**Search over pressure for a set volume per atom in YAl5N6 (P-3m1)**

Target: a volume per atom of 9.09 Å³ for YAl5N6 (P-3m1), within 0.02 Å³. The setting varied is pressure, and each run uses rev-vdW-DF2 in CP2K. The available settings are limited to 0, 4, 8 and 12 GPa.

First run: 9.42 Å³ at 0 GPa.
With the result too high and given that pressure lowers the volume per atom, the search moves to 4 GPa: 9.25 Å³.
A linear estimate from the last two runs puts the target near 7.8 GPa. The closest setting available, 8 GPa, gives 9.10 Å³.
The result is close enough to the target, and no further runs are needed.